At which strain along [110] under uniaxial stress does ZnTe (zinc blende) reach a transverse strain of −0.54 %, within 0.06 %? We settle this with r2SCAN calculations done in VASP. The available settings are -2.4, -1.2, +1.2 and +2.4 %, and any answer must come from this list.

The first run, at −2.4 %, gives 0.64 %. Our current value was too high. Physics helps here: a crystal that is stretched in one direction usually shrinks across it. That fixes the side of the next setting, +1.2 %, and the run there gave −0.34 %. A linear estimate from the two most recent runs gives about +1.9 %. The nearest available setting is +2.4 %, which yields −0.65 %. No available setting meets the tolerance. The neighbours +1.2 % and +2.4 % bracket the target of −0.54 %, yet both miss it. Of the two, +2.4 % comes closest with −0.65 %, and interpolating linearly between them puts the target near +2.0 %.